Which of 14 crystals that contain niobium has a formation energy of -2.81 eV/atom, within 0.10 eV/atom? We calculate the formation energy one candidate at a time with mBEEF in VASP. The table below lists the mean nearest-neighbour distance for each candidate, as known from earlier calculations.

| candidate | structure | mean nearest-neighbour distance (Å) |
|---|---|---|
| NbCo2Ru | P4/mmm | 2.60 |
| NbWMo2 | F-43m | 2.74 |
| TaNb | Cmmm | 2.83 |
| Nb6AlPb | Pm-3 | 2.61 |
| Nb3B2 | P4/mbm | 2.21 |
| Hf3Nb3B4 | Amm2 | 2.23 |
| TaNbW2 | Heusler | 2.76 |
| Zr2TiNbN2 | Amm2 | 2.14 |
| LiNbO3 | R3c | 1.89 |
| NbWMo2 | P4/mmm | 2.74 |
| NbAl3Mo4 | P4/mmm | 2.62 |
| KNaNb2O6 | R3m | 2.01 |
| Ta3NbMo4 | P4/mmm | 2.76 |
| TaNbWC3 | P3m1 | 2.19 |

The choice is guided by earlier results for crystals that contain niobium: where the mean nearest-neighbour distance is larger, the formation energy is mostly higher as well.

1. A first run on Hf3Nb3B4 yields -0.55 eV/atom.
2. Above target, so we choose a smaller mean nearest-neighbour distance. LiNbO3 (1.89 Å) gives -2.85 eV/atom.

This crystal is the one sought, so the search ends after two runs.